Finding the pressure that gives MgCu3S4 (P4mm) a chosen volume per atom

This example asks at which pressure the volume per atom of MgCu3S4 (P4mm) equals 15.031 Å³, to within 0.100 Å³. We answer it by calculations in VASP with PBE. Calculations are available only at the following settings: 0, 4, 8, 12 and 16 GPa.

Our starting point is 0 GPa, which gives 19.078 Å³. The value so far is too high. Since pressure lowers the volume per atom, the next setting should lie on the side this indicates, so we try 4 GPa. It gives 17.291 Å³. Taking the last two runs and joining them with a straight line, we expect the target at roughly 9.1 GPa. The closest available setting, 8 GPa, gives 16.146 Å³. If we draw a straight line through the last two results, it meets the target near 11.9 GPa. We run at 12 GPa, the closest setting available, and obtain 15.317 Å³. Since the last step helped but did not go far enough, the next run is at 16 GPa. It gives 14.664 Å³. The search ends without a matching setting. Between 12 GPa and 16 GPa, which lie next to each other, the result passes through 15.031 Å³, but neither of them comes within the tolerance. Of the two, 12 GPa is closer, with 15.317 Å³. Interpolating linearly, the target would be reached at about 13.8 GPa.